# Selecting from crystals that contain germanium by minimum direct gap

The search covers 8 crystals that contain germanium and seeks a minimum direct gap of 2.584 eV, within 0.200 eV, using mBJ in VASP 6.6.1 for one candidate after another. The geometries rest on a prior relaxation with r2SCAN, a different method from the one used for the values.

The candidates and their known mean atomic masses are as follows.

```json
[
  {"candidate": "Li2GeO3 (Cmc2_1)", "mean atomic mass (u)": 22.4},
  {"candidate": "ZrGe2O6 (Immm)", "mean atomic mass (u)": 36.9},
  {"candidate": "ZrHf2Ge2O10 (R3m)", "mean atomic mass (u)": 50.2},
  {"candidate": "SiGe2Sn3N8 (Pm)", "mean atomic mass (u)": 45.8},
  {"candidate": "Ge2Sb2Se5 (Cm)", "mean atomic mass (u)": 87.1},
  {"candidate": "ZnCu2GeSe4 (I-42m)", "mean atomic mass (u)": 72.6},
  {"candidate": "Si2GeSnO8 (Imm2)", "mean atomic mass (u)": 31.3},
  {"candidate": "Rb2GePbO4 (C2)", "mean atomic mass (u)": 64.3}
]
```

Earlier results for crystals that contain germanium show that those with a higher mean atomic mass mostly have a smaller minimum direct gap. This guides the choice of candidates.

A calculation for SiGe2Sn3N8, the first candidate, gives a minimum direct gap of 2.154 eV. The result falls short of the target. The search moves to a lower mean atomic mass and takes Si2GeSnO8 (31.3 u), which gives 4.463 eV. The last two results, joined by a straight line, point to a mean atomic mass of about 43.1 u. ZrGe2O6 (36.9 u) lies nearest and gives 2.663 eV. This crystal meets the target of 2.584 eV, so no further candidate follows.